## Biaxial strain in the (0001) plane as a means of setting the maximum zone-centre phonon frequency without LO shift of Al3SbAs2 (P3m1)

The question addressed here is what biaxial strain in the (0001) plane gives Al3SbAs2 (P3m1) a maximum zone-centre phonon frequency without LO shift of 338.12 cm⁻¹, allowing a deviation of 0.40 cm⁻¹. It is answered by calculations with SevenNet-0+D3(BJ) in SevenNet 0.13.0. Results can be obtained at -1, -0.5, 0, +0.5 and +1 %, but not at intermediate or further settings.

The first run, at 0 %, gives 341.75 cm⁻¹. The value is too high. To establish which way to move, a further run is made at +1 %, with the result 337.35 cm⁻¹. The next setting, +0.5 %, lies between 0 % and +1 %, whose results straddle the target. It gives 339.51 cm⁻¹. Neither +0.5 % nor +1 %, the two neighbouring settings whose results enclose 338.12 cm⁻¹, comes within the tolerance. The nearer result belongs to +1 % and amounts to 337.35 cm⁻¹. A linear estimate between the two points gives about +0.82 % for the target.